This problem asks for the pressure that brings the lattice parameter a of MgGeO2 (Amm2) to 2.9378 Å, within 0.0050 Å. Each run is a PBEsol calculation in VASP 6.6.1. Calculations can be carried out only at the following settings: 0, 5, 10 and 15 GPa.

Starting at 0 GPa, the calculation gives 3.0050 Å. The current value is too high. It is known that pressure usually shortens the lattice parameters, so the search continues with 5 GPa, which yields 2.9670 Å. A straight line through the last two runs reaches the target at about 8.8 GPa. The nearest available setting is 10 GPa, which gives 2.9360 Å. This lies within the tolerance of the target value, and no further runs are needed.